Here is how I searched 11 crystals that contain sodium for a Debye temperature of 267.13 K, to within 10.00 K. Each candidate was calculated separately with PBEsol in Quantum ESPRESSO 7.5. These are the candidates, each with its known mean atomic mass:

| candidate | mean atomic mass (u) |
|---|---|
| NaInF2 (R-3m) | 44.0 |
| NaLiCl2 (P4/mmm) | 25.2 |
| Na2GaH4ClO4 (P4/nmm) | 18.3 |
| Na7LiS4 (P-43m) | 24.7 |
| NaAg2 (cubic Laves) | 79.6 |
| NaAuSe (P6_3/mmc) | 99.6 |
| Na2LiF3 (Immm) | 18.3 |
| Na2MgF4 (I4/mmm) | 20.9 |
| Cs2NaYF6 (Fm-3m) | 49.2 |
| Na2PtH4 (I4/mmm) | 35.0 |
| NaGe3 (Cu3Au type) | 60.2 |

Among crystals that contain sodium, a higher mean atomic mass has mostly gone with a lower Debye temperature in earlier results. I let that steer which candidate to try.

I began with Na2GaH4ClO4 and found a Debye temperature of 367.92 K. The result exceeded the target, and a candidate with a higher mean atomic mass was chosen, NaInF2 at 44.0 u. This gave 273.64 K. So this is the crystal I was looking for, and I stopped after two runs.